The search covers 10 crystals of three elements and seeks an effective electron mass of 0.18 mₑ, within 0.02 mₑ. The effective electron mass of each candidate is calculated separately with PBE in the unnamed plane-wave code. For each candidate, the band gap is known from earlier calculations and is given below.

\begin{tabular}{lrr}
\hline
candidate & structure & band gap (eV) \\
\hline
MgMnSe2 & Fd-3m & 0.9 \\
SiGeO4 & Cmmm & 2.7 \\
AlInO3 & R3m & 2.1 \\
Hf3Ge3N8 & P-6 & 1.5 \\
Li8S3O & Pm-3m & 3.0 \\
Li6BiAs & P4/mmm & 0.5 \\
PbZrO3 & I4/m & 2.5 \\
ZrTiO4 & P4/nbm & 2.9 \\
Ge2Sn3O10 & Cmmm & 0.7 \\
CaPb2Cl6 & I4/mmm & 2.5 \\
\hline
\end{tabular}

Among crystals of three elements, a larger band gap mostly goes with a larger effective electron mass, according to earlier results. The search makes use of this. The calculation for CaPb2Cl6, taken first, yields 0.77 mₑ. Too high a value calls for a smaller band gap, so AlInO3 (2.1 eV) follows. It gives 0.26 mₑ. The result lies above the target. The search therefore moves to Hf3Ge3N8, whose band gap is smaller at 1.5 eV, and obtains 0.33 mₑ. Contrary to the rule of thumb, Hf3Ge3N8 lies further from the target than the previous candidate. Other factors besides the band gap evidently matter, and the search goes on. Because the result is too high, Ge2Sn3O10 is calculated next. Its band gap of 0.7 eV is smaller, and it yields 0.17 mₑ. This crystal fulfils the condition, which concludes the search.